**Target elastic constant C13 among crystals that contain titanium**

The question is which of 13 crystals that contain titanium reaches an elastic constant C13 of 164.4 GPa, within 5.0 GPa. I compute the candidates one by one with MACE-MPA-0 in MACE.

The table gives the volume per atom of each candidate, taken from earlier calculations.

```
candidate    structure  volume per atom (Å³)
TiCo2Pt2Ge       P-6m2                 14.18
La3Ti2AlO9      P4/mmm                 11.97
ZrTiMo2N4         P3m1                 10.55
TiNbWC3           P3m1                 10.61
Ba2ZrTiO6       P4/mmm                 14.24
TiTa3Ru2        P4/mmm                 16.43
Ti3Co3Si2Ge        P-6                 13.23
TiCrC2            R-3m                  8.91
Sr2TiMnO6       P4/mmm                 11.91
TiMo3N4          P-6m2                  9.93
Ti6AlGaC2       P4/mmm                 14.22
TiAlRuBiO6          R3                 11.51
TiAlCo6         P4/mmm                 11.58
```

For crystals that contain titanium, a larger volume per atom has mostly gone with a lower elastic constant C13 in earlier results, and this guided my choice.

Sr2TiMnO6 comes first, and its elastic constant C13 is 80.9 GPa. Too low, so next comes TiCrC2 with a smaller volume per atom of 8.91 Å³, giving 182.0 GPa. A linear estimate gives a volume per atom of about 9.43 Å³. The nearest remaining candidate is TiMo3N4 with 9.93 Å³, and its result is 220.0 GPa. The result for TiMo3N4 moved away from the target, against the rule of thumb, so the volume per atom is not all that counts. I continue the search. Since the value is above the target, I choose TiAlCo6, whose volume per atom is larger at 11.58 Å³. Its result is 166.6 GPa. So this crystal is the one I was looking for, found after four runs.